## Which biaxial strain in the (001) plane gives FeCoNiPt (Pmmm) the wanted in-plane stress

For FeCoNiPt (Pmmm), we look for the biaxial strain in the (001) plane at which the in-plane stress equals 4.784 GPa to within 0.600 GPa. Each run uses PET-OMat-S in UPET. The available runs cover -2, -1, +1 and +2 % and no other settings.

The first run, at −2 %, gives −6.195 GPa. Setting +1 % is tried next and gives 2.601 GPa. The choice follows from the last result being too low, since more stretching needs more tensile stress. Drawing a straight line through the last two points gives about +1.7 %. The nearest setting we can use, +2 %, yields 4.842 GPa. That meets the target of 4.784 GPa within the tolerance. The search ends after three runs.